For AlInCdO4 (R3m), the pressure is sought that yields a change in volume per atom of −3.655 %, with a tolerance of 0.100 %. Answers are obtained from MACE-MPA-0+D3(BJ) calculations carried out with MACE. The set of settings at which runs were possible comprises 1.5, 3, 4.5 and 6 GPa and no others.

The first run, at 4.5 GPa, gives −2.784 %. Because the value is too high and one run alone does not reveal which way to proceed, a second calculation at 6 GPa is carried out. It returns −3.616 %. The target is thus met at 6 GPa, where the value is −3.616 %. In total, two runs were needed.